This section searches 10 crystals of the Cu3Au type that contain palladium for one with an elastic constant C12 of 139 GPa within 2 GPa. Each candidate's elastic constant C12 is calculated in turn with SevenNet-l3i5, using SevenNet 0.13.0.

The candidates and their formation energy, as obtained in earlier calculations, are tabulated below.

| candidate | formation energy (eV/atom) |
|---|---|
| Fe3Pd | -0.02 |
| VPd3 | -0.23 |
| TiPd3 | -0.64 |
| CoPd3 | 0.04 |
| Pd3Rh | 0.08 |
| Ni3Pd | 0.02 |
| Pd3Pt | -0.03 |
| FePd3 | -0.13 |
| Pd3Ir | 0.17 |
| Mn3Pd | 0.14 |

In earlier work on crystals of the Cu3Au type that contain palladium, those with a higher formation energy were mostly found to have a higher elastic constant C12. Candidates are picked with this in mind.

VPd3 is taken first, and its elastic constant C12 is 151 GPa. With the value above the target, a candidate with a lower formation energy is needed, and TiPd3 (-0.64 eV/atom) gives 140 GPa. This is the crystal that was sought, and the search ends here.